At which biaxial strain in the (001) plane does the minimum direct gap of SrH2 (Pnma) reach 3.830 eV, give or take 0.004 eV? Calculations with PBE in VASP can answer that. The choice is limited to the settings that can actually be calculated, namely -3.6, -2.4, -1.2 and 0 %.

We start at -3.6 % and get 3.737 eV. The opening run sat at one end of the range of settings, and its value was too low. With only one direction left to explore, we move to -2.4 %, which produces 3.784 eV. On a straight line through the last two points, the target sits at about -1.2 %. The closest setting available is -1.2 %, with a result of 3.822 eV. The value is heading toward the target but falls short, so we push on to 0 %, which gives 3.840 eV. No setting hits the target. The target of 3.830 eV lies between the results for -1.2 % and 0 %, two neighbouring settings, yet neither comes within the tolerance. The closest is -1.2 %, at 3.822 eV. A straight line between the two results would reach the target at about -0.7 %.

For reference, here are all the runs, in the order they were carried out.

```json
[
  {"strain (%)": -3.6, "minimum direct gap (eV)": 3.737},
  {"strain (%)": -2.4, "minimum direct gap (eV)": 3.784},
  {"strain (%)": -1.2, "minimum direct gap (eV)": 3.822},
  {"strain (%)": 0, "minimum direct gap (eV)": 3.840}
]
```